### Setting the minimum optical phonon frequency of ZrO2 (fluorite) by varying the pressure

At which pressure does the minimum optical phonon frequency of ZrO2 (fluorite) come to 471 cm⁻¹, within 3 cm⁻¹? This question is answered here with rigid-ion Morse calculations in LAMMPS. Only the settings 0, 4, 8, 12 and 16 GPa were available for the runs.

The search begins at 0 GPa, where the result is 436 cm⁻¹. A value below the target was obtained in the first run, which used a setting at one end of the range. The search is therefore continued on the one remaining side, with 4 GPa. The result is 453 cm⁻¹. The last two runs give a straight line that meets the target at roughly 8.2 GPa, and the run at the closest available setting, 8 GPa, gives 469 cm⁻¹. That is within the tolerance, so this run concluded the search.